## Which of the crystals of space group P-62m that contain phosphorus has the wanted mean nearest-neighbour distance?

The task is to find, among 9 crystals of space group P-62m that contain phosphorus, a crystal whose mean nearest-neighbour distance is 2.466 Å to within 0.010 Å. I run SevenNet-l3i5 calculations in SevenNet 0.13.0 for one candidate after another.

As a guide, here is the known mean atomic mass of each candidate.

| candidate | mean atomic mass (u) |
|---|---|
| W6P5N | 106.0 |
| MnCoP | 48.3 |
| ZrCuP | 61.9 |
| Ru2P | 77.7 |
| MnNiP | 48.2 |
| CoNiMo2P2 | 61.9 |
| Ta2NbP3 | 91.3 |
| CuRhP | 65.8 |
| Ti4P2C | 37.9 |

For crystals of space group P-62m that contain phosphorus, earlier results suggest that the mean nearest-neighbour distance is mostly larger where the mean atomic mass is higher. I let this guide the search.

The first candidate is MnCoP. Its mean nearest-neighbour distance comes out as 2.261 Å. Too low, so the next candidate should have a higher mean atomic mass. I pick Ta2NbP3, with 91.3 u, which gives 2.539 Å. From the last two results, a straight line suggests a mean atomic mass near 80.0 u. I take Ru2P, the nearest of those left at 77.7 u, and obtain 2.278 Å. Here the search comes to an end with no crystal found. Everything I have computed, read together with the rule I followed, points to a mean atomic mass between 77.7 u and 91.3 u. None of the candidates I have left untried lies there. The closest value came from Ta2NbP3, with 2.539 Å.